Among 10 crystals of four elements, the task is to find one with an effective hole mass of 2.379 mₑ, within 0.080 mₑ. Candidates were run with AM05 in SIESTA, one by one.

Earlier calculations give the following values of band gap for the candidates.

```
candidate           band gap (eV)
Li3Hg2SbO6 (C2/m)           0.720
Zn4SiGeO8 (P3m1)            1.953
KLaZr2O6 (Amm2)             3.050
AlCd2CuTe4 (I-42m)          0.912
Al2Ga4P3N3 (C222)           0.950
Sc2AlGaN4 (I-4)             2.744
Mg4Te2SeS (C2/m)            0.460
Mg2Zn5CdO8 (Pm)             0.922
ZnHgPbSe3 (P3m1)            0.817
Sc2AlBiO6 (R-3)             2.859
```

For crystals of four elements, previous calculations suggest a simple rule: where the band gap is larger, the effective hole mass is mostly larger. The next candidate is picked accordingly.

A first calculation for AlCd2CuTe4 yields an effective hole mass of 0.219 mₑ. The value falls short, which points to a crystal with a larger band gap. Next is Sc2AlBiO6 (2.859 eV), giving 2.378 mₑ. This crystal meets the target of 2.379 mₑ and is the one we wanted. The search took two runs.